This section determines the biaxial strain in the (0001) plane for which Mg (hcp) attains an in-plane stress of 1.765 GPa, to within 0.200 GPa, using EAM calculations in LAMMPS 22 Jul 2025. Runs can be carried out only at -2, -1, +1 and +2 %, so the answer has to be found among these settings.

The initial run is made at -2 % and gives -1.693 GPa. So far the value is too low. Since more stretching needs more tensile stress, the next setting should lie on the side that corrects this, and -1 % was chosen. It gave -0.874 GPa.

Drawing a straight line through the last two runs places the target near +2.2 %. The closest setting that can be used is +2 %, and there the result is 1.740 GPa. This is close enough to the target to end the search, which took three runs in total.